**The strain along [0001] under uniaxial stress that gives AlAgO2 (P6_3/mmc) a chosen minimum direct gap**

At what strain along [0001] under uniaxial stress does AlAgO2 (P6_3/mmc) have a minimum direct gap of 3.018 eV, within 0.030 eV? r2SCAN runs in the unnamed code are used to find out. Runs are possible only at 0, +1, +2 and +3 %.

At +2 %, the first result is 2.617 eV. Too low so far. With a single point the direction is unknown, so +1 % is tried next, giving 2.810 eV. A straight line through the last two runs reaches the target near -0.1 %. The nearest available setting is 0 %, which gives 2.998 eV. Here the search ends, since the result is within the tolerance.